Tuning the density of GaIn3Te2Se2 (F222) by strain along [001] under uniaxial stress

The aim was to find the strain along [001] under uniaxial stress at which the density of GaIn3Te2Se2 (F222) reached 5.68 g/cm³, within 0.01 g/cm³. This was done with PET-MAD-S 1.6 calculations in UPET. The calculations were restricted to the settings -2, -1, 0, +1 and +2 %, and no other values were accessible.

The first value obtained, at 0 %, was 5.75 g/cm³. At this stage the result was too high. It is known that stretching a crystal usually lowers its density, so the search moved to +1 %. There the value was 5.71 g/cm³. Drawing a straight line through the last two results placed the target near +1.8 %. The closest setting available was +2 %, and it gave 5.68 g/cm³. That value was close enough to 5.68 g/cm³, and no further runs were made. In total the search took three runs.